The task is to find, among 11 films that contain indium, a crystal with a band gap of 1.381 eV, within 0.060 eV. The band gap is computed for one candidate after another, using PBE in the unnamed plane-wave code.

Earlier calculations provide one number per candidate, the mean nearest-neighbour distance. The table shows them.

```
candidate          crystal structure                     film  mean nearest-neighbour distance (Å)
In4CdAs4S(11-20)                 R3m                    6.5 Å                                 2.62
YScInN3(11-20)                  P3m1                    6.7 Å                                 2.15
AlInB2N4(010)                      –  10 Å, In at the surface                                 1.69
ScAl6In2N9(11-20)                  –  10 Å, Sc at the surface                                 1.91
Y2ScInN4(100)                  I-4m2                    4.8 Å                                 2.23
In2TeSe(110)                       –   9 Å, In at the surface                                 2.92
LaInPt(10-10)                  P-62m                   20.2 Å                                 2.94
AlIn5Cd(100)                       –  12 Å, Cd at the surface                                 3.08
AlInSbAs(11-20)                 P3m1                   19.7 Å                                 2.58
GaIn3As4(11-20)                  R3m                    6.5 Å                                 2.60
In4P3N(11-20)                    R3m                    4.1 Å                                 2.35
```

Earlier results give us a guide for films that contain indium. In them, the mean nearest-neighbour distance and the band gap mostly move in opposite directions. So a larger mean nearest-neighbour distance points to a smaller band gap.

The first candidate is In4CdAs4S(11-20). Its band gap comes out as 0.747 eV.

That value is too low. A smaller mean nearest-neighbour distance should help, so we try YScInN3(11-20) (2.15 Å). The result is 0.903 eV.

Too low. Next comes ScAl6In2N9(11-20), with a smaller mean nearest-neighbour distance of 1.91 Å. It yields 1.521 eV.

Consider the range that the search rule and the earlier results allow. The wanted mean nearest-neighbour distance lies between 1.91 Å and 2.15 Å. We check the untried candidates against this range. None of them falls inside it. The best result remains 1.521 eV, obtained for ScAl6In2N9(11-20).